Among 10 crystals of space group I-4, we look for one with a transverse speed of sound within 0.070 km/s of 1.894 km/s. Calculations with PBE in CP2K are run for one candidate at a time. For each candidate the volume per atom is already known from earlier calculations:

\begin{tabular}{lr}
\hline
candidate & volume per atom (Å³) \\
\hline
AuPS4 & 24.08 \\
ZnAl2Se4 & 24.88 \\
GaPO4 & 15.54 \\
BPO4 & 10.87 \\
WMoPb2O8 & 15.62 \\
ZnIn2Se4 & 28.54 \\
InPS4 & 25.81 \\
YNbGe2O8 & 11.01 \\
Cd2SiGeAs4 & 25.77 \\
GaInCdSe4 & 28.52 \\
\hline
\end{tabular}

For crystals of space group I-4, earlier results show that volume per atom and transverse speed of sound mostly move in opposite directions: a larger volume per atom usually means a lower transverse speed of sound. The choice follows from this. For the first candidate, BPO4, the calculation gives 4.720 km/s. The value exceeds the target, which points to a crystal with a larger volume per atom. ZnIn2Se4 has 28.54 Å³, and its calculation gives 1.858 km/s. This crystal meets the target of 1.894 km/s within the tolerance, so it is the one we wanted.